The question is simple to state: what pressure gives CdSnO2 (P2_1/m) a density of 6.6 g/cm³, to within 0.1 g/cm³? Calculations with PBE in VASP 6.6.1 provide the answer. For this question, I am limited to 0, 2, 4 and 8 GPa.

The first run, at 8 GPa, gives 6.9 g/cm³.

My result is too high at this point. Since pressure raises the density, the next setting should be 4 GPa. It gives 6.5 g/cm³.

The result is close enough to the target, so I end the search after two runs.

To hit 6.6 g/cm³ exactly, interpolation between the runs points to about 5.00 GPa.